Goal: find, among 10 crystals that contain osmium, a crystal whose density of states near the Fermi level is within 0.020 states/eV per atom of 0.286 states/eV per atom. The density of states near the Fermi level of each candidate is calculated separately with PBEsol in VASP 6.6.1. Earlier calculations give the mean nearest-neighbour distance of each candidate, listed below.

\begin{tabular}{lr}
\hline
candidate & mean nearest-neighbour distance (Å) \\
\hline
Zn4OsN4 (P-43m) & 2.0278 \\
Na2NbOsO6 (R-3) & 2.0474 \\
K2OsBr6 (Fm-3m) & 2.7272 \\
Sr2CdOsO6 (Fm-3m) & 2.1365 \\
OsTcO6 (P4/mmm) & 1.8588 \\
Ba2CaOsO6 (Fm-3m) & 2.1632 \\
VAlOs2 (Heusler) & 2.5892 \\
AlOs2W (Heusler) & 2.6473 \\
LaYMgOs (F-43m) & 3.0965 \\
Ni2OsSi (Heusler) & 2.4764 \\
\hline
\end{tabular}

For crystals that contain osmium, earlier results indicate that the density of states near the Fermi level is mostly higher where the mean nearest-neighbour distance is larger. The choice of candidates follows this trend. First, Ba2CaOsO6 is calculated. Its density of states near the Fermi level is 0.508 states/eV per atom. That is too high, so a crystal with a smaller mean nearest-neighbour distance comes next: OsTcO6, with a mean nearest-neighbour distance of 1.8588 Å. It gives 0.286 states/eV per atom. With this result the crystal in question is found, after two runs.